### Search over biaxial strain in the (001) plane for a set mean nearest-neighbour distance of Ti4Ni3PtSi4 (Pm)

The mean nearest-neighbour distance of Ti4Ni3PtSi4 (Pm) should come to 2.3721 Å (tolerance 0.0020 Å). The biaxial strain in the (001) plane is varied, and each setting is calculated with PBEsol in the unnamed code. Calculations are limited to -2.4, -1.2, 0, +1.2 and +2.4 %.

First run at 0 %: 2.3945 Å. Stretching a crystal usually moves its atoms apart. With the value too high, that points to -2.4 % as the next setting. Result: 2.3723 Å. This meets the target of 2.3721 Å. Search ends.